We sought to identify which of 13 films that contain strontium has a surface energy of 0.392 J/m², to within 0.040 J/m², by calculating the surface energy of one candidate at a time with PBEsol in GPAW.

Earlier calculations provide the mean nearest-neighbour distance of each candidate. These are collected in the following table.

| candidate | crystal structure | film | mean nearest-neighbour distance (Å) |
|---|---|---|---|
| SrS(001) | rock salt | 12.0 Å | 2.9556 |
| SrTe(110) | rock salt | 9.4 Å | 3.2081 |
| BaSr2O3(10-10) | P-3m1 | 9.6 Å | 2.3891 |
| SrBrF(100) | P4/nmm | 6.3 Å | 2.6573 |
| SrScSi4(100) | I-4m2 | 8.4 Å | 2.5210 |
| SrPd2P2(100) | I4/mmm | 6.3 Å | 2.4783 |
| Sr2ZrTiO6(100) | I4/m | 8.4 Å | 2.0421 |
| SrGa4(100) | I4/mmm | 6.6 Å | 2.7729 |
| SrCo2Ge2(101) | I4/mmm | 3.7 Å | 2.4178 |
| SrAl2Si2(11-20) | P-3m1 | 6.3 Å | 2.6092 |
| SrAg2As2(100) | P4/nmm | 6.6 Å | 2.7426 |
| Ba4Sr(100) | I4/m | 10.8 Å | 4.1404 |
| SrCu2Ge2(100) | I4/mmm | 6.3 Å | 2.5623 |

For films that contain strontium, previous calculations indicate that those with a larger mean nearest-neighbour distance mostly have a lower surface energy, and the next candidate was chosen on this basis. The initial candidate was SrCu2Ge2(100), whose surface energy came out at 1.148 J/m². To lower the value, a candidate with a larger mean nearest-neighbour distance was selected. Ba4Sr(100), with 4.1404 Å, gave 0.395 J/m². This crystal thus satisfies the target of 0.392 J/m² and concludes the search.